Screening crystals that contain silicon by band gap

Which of 10 crystals that contain silicon has a band gap of 1.861 eV, within 0.100 eV? The band gap is calculated for one candidate at a time with WC in GPAW. The structures were relaxed with PBE before these calculations. Known beforehand is the mean atomic mass of every candidate:

| candidate | structure | mean atomic mass (u) |
|---|---|---|
| HfSiGe3SnAs8 | Pm | 81.61 |
| SnSiO4 | C222_1 | 35.13 |
| HfSi2GeO8 | P2/m | 36.27 |
| ZrNiRuSi2 | I-4m2 | 61.43 |
| SiGeO4 | P-42_1m | 27.45 |
| Li6MoSiO8 | Pm | 18.35 |
| ZrNiPtSi2 | I-4m2 | 80.23 |
| Si2GeO6 | C2 | 24.98 |
| MoSi2 | I4/mmm | 50.71 |
| Nb3Si | Pm-3n | 76.70 |

The candidates are crystals that contain silicon. In earlier results for such crystals, a higher mean atomic mass mostly went with a smaller band gap. This rule guides the search.

1. The first calculation, for MoSi2, gives 0.000 eV.
2. The value is too low. So the next pick is Si2GeO6, whose mean atomic mass is lower, at 24.98 u. It gives 4.553 eV.
3. A straight line through the last two results puts the target at a mean atomic mass of about 40.19 u. Of the candidates left, HfSi2GeO8 is closest, at 36.27 u. It gives 1.839 eV.

This crystal meets the target of 1.861 eV. The search stops here.